### Which of the crystals of three elements has the minimum direct gap I want?

The question now is which of 11 crystals of three elements has a minimum direct gap of 0.75 eV, to within 0.05 eV. I calculate the minimum direct gap with HSE06 in the unnamed code, one candidate at a time. For the structures I relied on a prior relaxation with r2SCAN+rVV10, a separate method from the one behind these numbers.

What I have to start with is the mean atomic mass of each candidate, listed below.

```json
[
  {"candidate": "In2IN", "structure": "P-6m2", "mean atomic mass (u)": 92.6},
  {"candidate": "PbHCl2", "structure": "P2_1/c", "mean atomic mass (u)": 69.8},
  {"candidate": "GeBi2Te4", "structure": "R3m", "mean atomic mass (u)": 143.0},
  {"candidate": "W3Te5O", "structure": "Cm", "mean atomic mass (u)": 133.9},
  {"candidate": "Bi2Te2Se", "structure": "R-3m", "mean atomic mass (u)": 150.4},
  {"candidate": "Sc2GeSe4", "structure": "R3m", "mean atomic mass (u)": 68.3},
  {"candidate": "ZnPbO2", "structure": "P4mm", "mean atomic mass (u)": 76.1},
  {"candidate": "Sc2Te2Se", "structure": "R-3m", "mean atomic mass (u)": 84.8},
  {"candidate": "ZrPtS4", "structure": "C2/m", "mean atomic mass (u)": 69.1},
  {"candidate": "AlSnTe3", "structure": "P-31m", "mean atomic mass (u)": 105.7},
  {"candidate": "Ga2BrN", "structure": "P-6m2", "mean atomic mass (u)": 58.3}
]
```

Among crystals of three elements, a higher mean atomic mass has mostly gone with a smaller minimum direct gap in earlier results, so I let that steer the search.

For Bi2Te2Se, the first candidate, I find 0.67 eV.

Too low, then. I move to GeBi2Te4, whose mean atomic mass is lower at 143.0 u, and get 0.68 eV.

A linear estimate from the last two runs gives a mean atomic mass of about 91.2 u. The closest candidate still available is In2IN, at 92.6 u, and it comes out at 0.76 eV.

With 0.76 eV, In2IN meets the target. I needed three runs to get there.